Selecting a crystal with a target minimum direct gap from films with (110) faces

We searched 10 films with (110) faces for a crystal whose minimum direct gap equals 2.16 eV to within 0.10 eV, calculating one candidate at a time with r2SCAN in the unnamed code. The table below gives the mean nearest-neighbour distance for each candidate, as obtained in previous calculations.

| candidate | crystal structure | film | mean nearest-neighbour distance (Å) |
|---|---|---|---|
| Ga2Ag2TeS3(110) | – | 8 Å, Te at the surface | 2.38 |
| Li2S(110) | antifluorite | 4.0 Å | 2.37 |
| HfCu2Se3(110) | C2/m | 11.2 Å | 2.40 |
| TiO2(110) | P4_2/mnm | 16.2 Å | 1.89 |
| MgO(110) | rock salt | 19.3 Å | 2.07 |
| CdS(110) | zinc blende | 18.5 Å | 2.51 |
| V2Cd2O7(110) | C2/m | 5.5 Å | 1.79 |
| GaAlSb2(110) | I-42d | 13.0 Å | 2.65 |
| ZnS(110) | zinc blende | 11.6 Å | 2.29 |
| LiF(110) | rock salt | 9.9 Å | 1.93 |

Earlier results for films with (110) faces had shown a tendency for those with a larger mean nearest-neighbour distance to have a smaller minimum direct gap, and the search made use of this.

1. Starting with CdS(110), we obtained 1.78 eV.
2. As the last result was too low, the search moved to a smaller mean nearest-neighbour distance and took HfCu2Se3(110) (2.40 Å), giving 1.07 eV.
3. For HfCu2Se3(110), the value moved away from the target in spite of the rule of thumb. Other factors besides the mean nearest-neighbour distance evidently played a role, and further candidates were calculated. Since the value fell short of the target, the next candidate had a smaller mean nearest-neighbour distance. This was ZnS(110) (2.29 Å), which gave 2.91 eV.
4. A straight line through the last two results placed the target at a mean nearest-neighbour distance of about 2.33 Å. Of the remaining candidates, Li2S(110) came closest (2.37 Å) and gave 3.98 eV.
5. The rule of thumb failed for Li2S(110), whose result lay further from the target. The mean nearest-neighbour distance alone was therefore not decisive, and the search went on. As the last result was too high, the search moved to a larger mean nearest-neighbour distance and took Ga2Ag2TeS3(110) (2.38 Å), giving 2.12 eV.

This matched the target of 2.16 eV within the tolerance, so this crystal was the one being looked for.